For Ge (diamond), we search for the share of Ge replaced by Si that gives a lattice parameter a of 5.59 Å, within 0.01 Å, using PBEsol as implemented in GPAW 26.7.0. We compute this quantity only at 0, 37.5, 62.5, 75 and 100 %.

The search begins at 100 %, which yields 5.44 Å. Because the first run sits at an extreme setting and its value falls short of the target, every remaining candidate lies on one side. The next run uses 75 % and yields 5.50 Å. From a linear estimate, the target lies at about 37 %. The nearest setting we can use is 37.5 %, and it yields 5.59 Å. With this value inside the tolerance around the target of 5.59 Å, the search concludes.